Progress on finding a wanted transverse speed of sound among crystals that contain copper

Which of 13 crystals that contain copper has a transverse speed of sound of 2.03 km/s, within 0.07 km/s? We calculate the transverse speed of sound one candidate at a time with SevenNet-0 in SevenNet.

Earlier calculations provide the volume per atom of each candidate, listed below.

<table>
<tr><th>candidate</th><th>volume per atom (Å³)</th></tr>
<tr><td>AlGaCu2O4 (Pnnm)</td><td>10.788</td></tr>
<tr><td>LaCuO3 (cubic perovskite)</td><td>11.614</td></tr>
<tr><td>CuAuSn2 (P-3m1)</td><td>21.290</td></tr>
<tr><td>Cu2AgSn (Amm2)</td><td>16.176</td></tr>
<tr><td>Rb2CuAuO4 (Amm2)</td><td>21.438</td></tr>
<tr><td>NiCu4AgSn2 (Pm)</td><td>14.928</td></tr>
<tr><td>NiCu2Ag (Cm)</td><td>13.123</td></tr>
<tr><td>Al2CuAg (R3m)</td><td>15.356</td></tr>
<tr><td>Zn2CuO3 (Cm)</td><td>12.190</td></tr>
<tr><td>InCu4Ag (F-43m)</td><td>14.435</td></tr>
<tr><td>Al3Cu5 (P2/m)</td><td>12.812</td></tr>
<tr><td>ScGaCu2O4 (Imm2)</td><td>12.284</td></tr>
<tr><td>AlInCu2O4 (R-3m)</td><td>12.156</td></tr>
</table>

The search relies on earlier results for crystals that contain copper, in which a larger volume per atom mostly comes with a lower transverse speed of sound. We start with ScGaCu2O4, which gives 2.85 km/s. To bring the value down, we take Cu2AgSn, a crystal with a larger volume per atom of 16.176 Å³. The result is 1.39 km/s. A linear estimate from the last two results suggests a volume per atom of roughly 14.470 Å³. The closest remaining candidate is InCu4Ag, with 14.435 Å³, whose calculation yielded 1.73 km/s. The linear estimate through the last two points is a volume per atom of 12.899 Å³. The nearest candidate still open is Al3Cu5, with 12.812 Å³. The result is 2.28 km/s. By linear estimate from the last two results, the target lies near a volume per atom of 13.550 Å³. The closest remaining candidate, NiCu2Ag at 13.123 Å³, gives 1.83 km/s. This report ends the search with no match. The results and the search rule narrow the volume per atom of the wanted crystal to a range from 12.812 Å³ to 13.123 Å³. The candidates we have not yet tried all lie outside that range. Of the results we have, NiCu2Ag's 1.83 km/s comes closest.